Among 14 crystals that contain tungsten, I looked for one with a formation energy of -1.000 eV/atom within 0.030 eV/atom, calculating the formation energy with r2SCAN+D3(BJ) in VASP 6.6.1 for one candidate at a time. From earlier calculations, I compiled the mean nearest-neighbour distance of all candidates, as listed below.

| candidate | mean nearest-neighbour distance (Å) |
|---|---|
| W3MoTeSe3S4 (Pm) | 2.46 |
| W2Mo2Te5S3 (Pm) | 2.53 |
| W3MoTe2Se3S3 (Pm) | 2.49 |
| W3Se2S4 (Cm) | 2.43 |
| WMo3Se2S6 (Imm2) | 2.42 |
| VW2MoS8 (Pmm2) | 2.38 |
| ReWMo2S8 (Cm) | 2.39 |
| ReW3Te4S4 (Pm) | 2.54 |
| NbW3Se3S5 (P3m1) | 2.45 |
| TaWTe2Se2 (P-6m2) | 2.66 |
| WMoSe3S (P2_1/m) | 2.46 |
| W3SnTe5Se3 (Pm) | 2.68 |
| PtWTe4 (P2_1/m) | 2.69 |
| W2N3 (P6_3/mmc) | 2.05 |

Earlier results for crystals that contain tungsten show that those with a larger mean nearest-neighbour distance mostly have a higher formation energy. I used this trend to guide the choice of candidates.

1. The search opened with W2Mo2Te5S3, which yielded -0.460 eV/atom.
2. Since the result is above the target, the next candidate was VW2MoS8, with a smaller mean nearest-neighbour distance of 2.38 Å. This gave -1.017 eV/atom.

This matches the target of -1.000 eV/atom within the tolerance, so the search ended here after two runs.